To find the biaxial strain in its plane that gives NbWSe3S (single layer) a work function of 5.53 eV (within 0.01 eV), we ran a series of PBE calculations in PySCF. Keep in mind that the geometries come from an earlier relaxation with PBEsol. Only the settings 0, +0.8, +1.6 and +3.2 % can be used here, so any value in between has to be judged from these runs.

We start at +0.8 %. This gives 5.45 eV.

That is too low, and a single run does not tell us which way to move. A second run at +3.2 % gives 5.53 eV.

That result is close enough to the target, and the search ends.